### Which of the crystals of two elements has the wanted mean nearest-neighbour distance

Which of 10 crystals of two elements has a mean nearest-neighbour distance of 2.555 Å, within 0.030 Å? The mean nearest-neighbour distance is calculated with LDA in Quantum ESPRESSO, one candidate at a time.

The mean atomic mass of each candidate is known in advance, as the table shows:

| candidate | structure | mean atomic mass (u) |
|---|---|---|
| PbCl2 | Pnma | 92.7 |
| TaW2 | Fmmm | 182.9 |
| AlN | rock salt | 20.5 |
| ZrCo2 | cubic Laves | 69.7 |
| NbMo | Cmm2 | 94.4 |
| Ge7Sn | P3m1 | 78.4 |
| TaIr3 | Cu3Au type | 189.4 |
| NiPd | WC type | 82.6 |
| Ru5Si3 | Pbam | 73.7 |
| NbN | zinc blende | 53.5 |

Earlier results for crystals of two elements show a pattern. Those with a higher mean atomic mass mostly have a larger mean nearest-neighbour distance. That helps steer the search. We start with NbMo. The calculation gives 2.704 Å. The result is too high. The next pick is ZrCo2, with a lower mean atomic mass of 69.7 u. It returns 2.517 Å. A linear estimate from the last two results points to a mean atomic mass near 74.7 u. The closest remaining candidate is Ru5Si3, with 73.7 u. Its result is 2.406 Å. The result for Ru5Si3 moved away from the target, against the rule of thumb. So the mean atomic mass is not all that counts. The search goes on. Since the value is too low, I chose NiPd, with a mean atomic mass of 82.6 u, which is higher. The result is 2.564 Å. The result falls within the tolerance. This is the crystal the search set out to find.